At what biaxial strain in the (001) plane does the volume per atom of ScNiSb (half-Heusler) reach 17.590 Å³ within 0.030 Å³? Runs with PET-OMAD-S+D3(BJ) in UPET 0.3.1 settle this. Calculations are available only at 0, +0.75, +1.5 and +2.25 %, so the answer must be chosen from these settings.

At +2.25 %, the starting point, the result is 18.177 Å³. Because stretching a crystal usually gives it more volume, a value that is too high calls for a move to +1.5 %. That setting gives 17.983 Å³. A linear estimate places the target at about -0.02 %. At 0 %, the nearest available setting, the result is 17.605 Å³. The target of 17.590 Å³ is thereby reached within the tolerance, after three runs in total.